Which pressure gives Zr2Nb3N5 (R-3m) a lattice parameter c of 38.4897 Å, within 0.0090 Å? To find out, we ran PBE calculations in the unnamed plane-wave code at several settings. The calculations are restricted to the following settings: 0, 1.5, 3 and 4.5 GPa.

The first run, at 0 GPa, gives 38.6812 Å. Because pressure usually shortens the lattice parameters, a result that is too high tells us which side of the range to try next. We therefore choose 1.5 GPa and obtain 38.6219 Å. Drawing a straight line through the two most recent points gives roughly 4.8 GPa for the target. The closest setting we can use is 4.5 GPa, and it yields 38.4959 Å. This is within the tolerance, and the search ends with three runs in total.